Which of 11 crystals that contain lithium has a band gap of 7.078 eV, within 0.200 eV? Candidates are calculated one by one with PBE0@PBE in GPAW. The crystal structures used here had been relaxed with PBEsol.

Mean atomic mass is already known for all candidates:

```
candidate,mean atomic mass (u)
Li3Sb (Fm-3m),36
Li8ZrO6 (R-3),16
LiSiBSe4 (I-4),52
LiGaSe2 (P-4m2),59
LiIO3 (P6_3),36
Li4SeS (P4/mmm),23
CsLiO (Cmcm),52
LiPN2 (I-42d),16
NaLi3H4 (Pm-3m),6
Li2H2SeO5 (P2_1),17
LiZnPS4 (I-4),33
```

Among crystals that contain lithium, earlier results link a higher mean atomic mass to a smaller band gap in most cases. The search uses this to pick the next candidate. Starting with CsLiO, the band gap comes out as 3.748 eV. This lies below the target. A crystal with a lower mean atomic mass is tried next: Li2H2SeO5, at 17 u. The result is 7.104 eV. The result is close enough to 7.078 eV, so this crystal is the one. Search finished.